At what strain along [010] under uniaxial stress does the density of NiPtSi2 (Pmn2_1) come to 9.47 g/cm³, within 0.01 g/cm³? Calculations with vdW-DF-cx in SIESTA 5.4.2 provide the answer. I could run the calculations only at the following settings: -3, -1.5, 0, +1.5 and +3 %.

At 0 %, the first calculation yielded 9.37 g/cm³. The last result was too low, and because stretching a crystal usually lowers its density, the following run used -3 %. It returned 9.47 g/cm³. This is within the tolerance, so the search ended there after two runs.